### Searching crystals that contain tungsten for a crystal of given density of states near the Fermi level

I looked for a crystal among 11 crystals that contain tungsten whose density of states near the Fermi level is 0.11 states/eV per atom to within 0.02 states/eV per atom, computing one at a time with optB86b-vdW in VASP 6.6.1. Relaxation was done separately, with r2SCAN.

The table gives the mean atomic mass, known beforehand for all candidates.

| candidate | structure | mean atomic mass (u) |
|---|---|---|
| W2Mo3 | C2/m | 131.1 |
| HfTiWC | P-6m2 | 105.6 |
| WN | wurtzite | 98.9 |
| Pd2W | I4/mmm | 132.2 |
| NbW2CN2 | Cm | 83.4 |
| WP2 | C2/m | 81.9 |
| TiW2CN2 | Cm | 75.9 |
| TaW2CN2 | Cm | 98.1 |
| HfRuWC | P-6m2 | 118.9 |
| WP2 | Cmc2_1 | 81.9 |
| NbWGe4 | C2/m | 94.5 |

The choice uses a trend from earlier results for crystals that contain tungsten: where the mean atomic mass is higher, the density of states near the Fermi level is mostly higher too. First up: NbW2CN2, giving 0.31 states/eV per atom. Since the value is too high, the next candidate is TiW2CN2, whose mean atomic mass is lower (75.9 u). Result: 0.11 states/eV per atom. It matches 0.11 states/eV per atom, which ends the search after two runs.